Which biaxial strain in the (001) plane gives SrCaTi2O6 (P4mm) a minimum direct gap of 2.21 eV, within 0.02 eV? This is determined with PBEsol in Quantum ESPRESSO 7.5. Runs are possible only at the following settings: 0, +1.2, +2.4 and +3.6 %.

At 0 % the result is 2.45 eV. Because the first run, at the end of the range, already came out too high, the search moves to the remaining side and continues with +2.4 %: 2.20 eV. The result is within the tolerance, and the search stops.